**A search of crystals that contain titanium for a given elastic constant C33**

The elastic constant C33 is to be calculated with PET-OMat-S in UPET 0.3.1, one crystal at a time, until one of 11 crystals that contain titanium is found with a value of 379.16 GPa, within 10.00 GPa.

The table below summarises the mean nearest-neighbour distance for each candidate, taken from earlier calculations.

| candidate | structure | mean nearest-neighbour distance (Å) |
|---|---|---|
| Ti6NbCrC4 | P-6m2 | 2.2390 |
| Ti4CrN3 | P6_3/mmc | 2.1815 |
| YTiGa | P4/nmm | 2.8568 |
| Zr4TiN5 | R-3m | 2.2566 |
| Ti3Cu2Mo | P-3m1 | 2.6629 |
| BaTi2Sb2S | P4/mmm | 2.7098 |
| TiTaCuRu | P4mm | 2.6561 |
| Ti2Pt2SiGe | P-4m2 | 2.5640 |
| Ti3FeSi4 | R3 | 2.4742 |
| TiCoRuW | P4mm | 2.5865 |
| TiNbVN3 | P3m1 | 2.1342 |

A guide for the search comes from earlier results for crystals that contain titanium. Within this group, a larger mean nearest-neighbour distance mostly goes with a lower elastic constant C33. The first candidate is Ti2Pt2SiGe, with an elastic constant C33 of 214.40 GPa. The value is too low, so the search turns to a smaller mean nearest-neighbour distance: Ti6NbCrC4, at 2.2390 Å, gives 289.81 GPa. Because the last result falls short of the target, TiNbVN3 is taken next for its smaller mean nearest-neighbour distance of 2.1342 Å. Its result is 385.18 GPa. This crystal is the one that was looked for, so the search ends here.